For BaTiO3 (P4mm), the mean nearest-neighbour distance should be 2.0961 Å, within 0.0010 Å. Which strain along [001] under uniaxial stress gives this? SevenNet-0+D3(BJ) calculations in SevenNet are used to find out. We can run the calculation at -1.2, 0, +1.2 and +2.4 % only.

First run: 0 %. Result: 2.0943 Å. The value is below the target. The direction is not yet known. A second run at +1.2 % gives 2.0900 Å. Wrong direction. The next run is at −1.2 %, on the other side. It gives 2.0994 Å. The search ends without a match. 2.0961 Å falls between the results of the neighbouring settings −1.2 % and 0 %, but neither is within the tolerance. The closest is 0 %, at 2.0943 Å. Interpolating in a straight line gives about −0.4 %.